Locating the share of In replaced by Y at which In2O3 (Pbcn) reaches a target lattice parameter a

We search for the share of In replaced by Y at which the lattice parameter a of In2O3 (Pbcn) reaches 8.38 Å within 0.02 Å, using MACE-MPA-0 calculations in MACE. The available settings are limited to 0, 25, 62.5, 75 and 100 %.

Our starting point is 0 %, with a result of 8.07 Å. Because the first run already sits at the end of the available range and its result is too low, the search continues on the one remaining side with 25 %, which yields 8.14 Å. The last step went the right way but not far enough, so we continue to 62.5 %. This gives 8.25 Å. A further step in the same direction, to 100 %, gives 8.39 Å. The search therefore ends after four runs, since the result falls within the tolerance. By interpolation, the value would equal 8.38 Å at approximately 97.3 %.